### Locating the strain along [11-20] under uniaxial stress at which BP (wurtzite) reaches a target mean nearest-neighbour distance

The question here is at which strain along [11-20] under uniaxial stress the mean nearest-neighbour distance of BP (wurtzite) reaches 1.9494 Å, within 0.0010 Å. We answer it with PBE calculations in VASP. We can run the calculation at -3, -1.5, 0, +1.5 and +3 %, and at no other setting.

A first run at 0 % yields 1.9632 Å. The result so far is too high, and stretching a crystal usually moves its atoms apart. On that basis the search continues with -1.5 %, which returns 1.9491 Å. This is within the tolerance, so the search ends here.